### Solving for the pressure at which GeSb2Te4 (I-4m2) reaches a target lattice parameter c

The pressure is varied for GeSb2Te4 (I-4m2). The aim is a lattice parameter c of 11.863 Å, with a tolerance of 0.010 Å. GPAW 26.7.0 computes each run with PBE. Only the following settings can be computed: 0, 0.5, 1 and 2 GPa.

The search begins at 0 GPa. This gives 12.097 Å. The value so far is too high. We know that pressure usually shortens the lattice parameters. The next setting is therefore 1 GPa. It gives 11.970 Å.

From the last two runs, a straight line gives about 1.84 GPa. We take 2 GPa, the nearest setting. It returns 11.864 Å. This is within the tolerance. The search ends.